To find a crystal with a mean nearest-neighbour distance of 1.86 Å, within 0.01 Å, candidates from a set of 8 crystals of space group Pbcn are calculated one by one. The calculations use MACE-MPA-0+D3(BJ) in MACE.

For every candidate, the mean atomic mass is already known. It is given in the following table.

```
candidate  mean atomic mass (u)
LaSbO4                     54.1
GeO2                       34.9
SnS2                       60.9
SnO2                       50.2
TiO2                       26.6
TaAlO4                     45.3
In2O3                      55.5
Al2O3                      20.4
```

The choice of candidates is guided by earlier results for crystals of space group Pbcn. In these, a higher mean atomic mass has mostly come with a larger mean nearest-neighbour distance.

1. The search begins with SnO2, which gives 2.05 Å.
2. That is above the target. The next candidate therefore has a lower mean atomic mass: GeO2, at 34.9 u, which gives 1.89 Å.
3. Too high, so the next choice is TiO2, whose mean atomic mass is lower (26.6 u). The result is 1.87 Å.

The search stops here, since this crystal is the one that was looked for.